## Which of the crystals that contain selenium has the wanted effective electron mass

Among 13 crystals that contain selenium, we looked for one with an effective electron mass of 0.7 mₑ, within 0.1 mₑ. The effective electron mass was calculated with r2SCAN+rVV10 in VASP 6.6.1, candidate by candidate.

Earlier work had computed the minimum direct gap for all candidates. The values follow.

| candidate | minimum direct gap (eV) |
|---|---|
| ZnPbTeSe (P3m1) | 1.6 |
| CdPbSeS (R3m) | 1.7 |
| W3Te4Se2 (P3m1) | 0.4 |
| HfSe2 (CdI2 type) | 1.8 |
| Ga2TeSe (P3m1) | 0.8 |
| CdPbTeSe (P3m1) | 1.7 |
| SiSe2 (Ibam) | 2.2 |
| PtSn3SeS7 (P3m1) | 1.5 |
| Ge4Se3S (Pm) | 1.1 |
| In2TeSe (P3m1) | 0.5 |
| Hf3SeS5 (P3m1) | 1.7 |
| SnSe2 (Ibam) | 1.8 |
| Ag2WSe4 (I-42m) | 1.5 |

Among crystals that contain selenium, a larger minimum direct gap had mostly gone with a larger effective electron mass in earlier results. We used this to choose.

PtSn3SeS7 was calculated first. The effective electron mass was 0.5 mₑ. The result was below the target. We chose HfSe2, whose minimum direct gap was larger at 1.8 eV. It gave 0.5 mₑ. Too low. The next candidate needed a larger minimum direct gap. SiSe2 had 2.2 eV and gave 0.7 mₑ. This was the one. It met the target of 0.7 mₑ, and the search ended after three runs.